The exercise asked at which biaxial strain in its plane the effective electron mass of Mo2SeS3 (single layer) reached 0.442 mₑ, within 0.005 mₑ. Calculations with PBE in VASP were used to answer it. The available settings were -0.8, 0, +0.8 and +1.6 %, and no calculations were made between or beyond them.

A first run was made at 0 %. It gave 0.482 mₑ. As the first value was too high and its trend unknown, a second run was made at +0.8 %, which gave 0.453 mₑ. Since the last step had not gone far enough, we continued to +1.6 %, which gave 0.429 mₑ. The settings +0.8 % and +1.6 % were neighbours, and the target of 0.442 mₑ lay between their results. Neither result fell within the tolerance, so the search ended without a match. The closer of the two was +0.8 %, with 0.453 mₑ. A straight line between the two results reached the target at about +1.17 %.